Here we search for the strain along [100] under uniaxial stress that gives Ga2AsP (Cm) a volume per atom of 21.203 Å³, within 0.007 Å³. Each run is a calculation with CHGNet 0.3.0+D3(BJ) in the chgnet package. Only the settings -1.5, 0, +1.5 and +3 % can be used for the runs, so we have to pick from this list.

The calculation at 0 % comes first and gives 21.251 Å³.

So far the value is too high. Here some physics helps: stretching a crystal usually gives it more volume. Following that, we try -1.5 % and get 21.204 Å³. This result is within the tolerance, and we are done after two runs.